### Finding a wanted band gap among crystals of three elements

This search asks which of 14 crystals of three elements has a band gap of 5.5 eV to within 0.1 eV. Candidates are calculated one by one with PBE0, using PySCF. Structure relaxation had been done separately, with PBEsol.

We already know the mean atomic mass of all candidates. It is listed here.

```
candidate,structure,mean atomic mass (u)
SnTeO4,Cmmm,51.72
Hg4Te3Se,P-43m,158.02
CdHg2Te3,Imm2,149.40
Al4As3P,R3m,45.46
Hg4TeS3,P-43m,128.27
CdSnS2,R-3m,73.81
AlGa2As3,P3m1,65.20
Cd3TeS2,P3m1,88.16
GaBN2,P3m1,27.14
NbGaC2,P6_3mc,46.66
SrSnTe2,P4/mmm,115.38
Ge3SnS4,Cmmm,58.10
ZnHg2Se3,I-4m2,117.25
Si3SnC4,P3m1,31.38
```

For crystals of three elements, earlier results suggest that as the mean atomic mass rises, the band gap tends to fall. That helps in choosing which candidate to try.

The search begins with Al4As3P. Its calculated band gap is 2.8 eV. Since the value is too low, we move to GaBN2, which has a lower mean atomic mass (27.14 u). The result is 5.5 eV. This crystal meets the target of 5.5 eV, so the search stops after two runs.